### Finding the biaxial strain in the (001) plane that gives WSeS (Pm) the wanted minimum direct gap

Here we search for the biaxial strain in the (001) plane that gives WSeS (Pm) a minimum direct gap of 0.96 eV, within 0.01 eV. Each run is a calculation with PBEsol in CP2K 2026.2. A different method, PBE+D3(BJ), was used earlier to relax the crystal structures. We can only run the calculations at the following settings: -3.6, -2.4, -1.2 and 0 %. Values in between are not available.

The calculation at 0 % comes first and gives 1.12 eV. Here is what we know so far: the first run used the end of the range, and its value is too high. The remaining settings all lie on one side of it. Trying −1.2 % next, we get 1.05 eV. If we draw a straight line through the last two results, it hits the target at about −2.7 %. We run the nearest available setting, −2.4 %, and get 0.97 eV. We have hit the target of 0.96 eV closely enough, so no more runs are needed. In total the search took three runs.